The aim here is a mean nearest-neighbour distance of 2.421 Å for Y3BiSe2O4 (Amm2), to within 0.001 Å, by adjusting the biaxial strain in the (010) plane. Each trial is a calculation with PBEsol in VASP. It helps to keep in mind that the calculations cover just -1, -0.5, 0, +0.5 and +1 %, and nothing beyond these settings.

At 0 %, the starting point, the result is 2.417 Å. The value so far is too low. Since stretching a crystal usually moves its atoms apart, the next setting to try is +1 %, on the side this points to. It gives 2.423 Å. Following a straight line through the latest two runs leads to roughly +0.67 %. At +0.5 %, the closest setting, the value is 2.421 Å. The value now falls within the accepted range around the target, so the search is complete after three runs.